Lattice parameter b of Al2B2SbAs3 (Cm) as a function of share of As replaced by P

Goal: find the share of As replaced by P at which Al2B2SbAs3 (Cm) has a lattice parameter b of 6.49 Å, within 0.02 Å. We use SevenNet-0 calculations in SevenNet. The data set covers 0, 16.7, 66.7, 83.3 and 100 % and no other settings.

At 100 %, the first run gives 6.40 Å. The first run used a setting at one end of the range. Its result was too low. Only settings on one side are left. The next run uses 66.7 % and gives 6.46 Å. Moving further in the same direction, we run at 0 %. This gives 6.57 Å. Since the target lies between the runs at 0 % and 66.7 %, we try 16.7 %. The result is 6.54 Å. There is no setting within the tolerance. The target, 6.49 Å, lies between the results for 16.7 % and 66.7 %. No other setting falls between these two. Of the two, 66.7 % is closer, with 6.46 Å. A linear estimate for the target is about 48 %.

All runs from this search are listed below in the order they were made.

```
share replaced (%),b (Å)
100,6.40
66.7,6.46
0,6.57
16.7,6.54
```